The question: at which share of Cu replaced by Ag does the lattice parameter c of CuPt (R-3m) reach 12.74 Å, within 0.02 Å? We answer it with PBEsol calculations in VASP 6.6.1. The available settings are 0, 6.25, 12.5 and 25 %. No other values can be run.

We start at 12.5 %. The result is 13.02 Å. This is too high. One run does not show which way to go. So a second run is made at 0 %. It gives 12.73 Å. The result lies within the tolerance, so the search is over.